Determination of the strain along [0001] under uniaxial stress yielding a specified band gap for LaAlO3 (R-3c)

A band gap of 3.918 eV, within 0.005 eV, was sought for LaAlO3 (R-3c) by varying the strain along [0001] under uniaxial stress. All runs were performed with PBEsol in FLEUR. No settings other than 0, +1, +2 and +3 % can be used in the calculations.

The search was begun at +3 %, where 3.842 eV was obtained. Since the first run, at the outermost setting, gave too low a value, only one direction was left open. Accordingly, +1 % was examined next, and 3.916 eV was obtained. The target of 3.918 eV was thus met within the tolerance, and no further runs were made.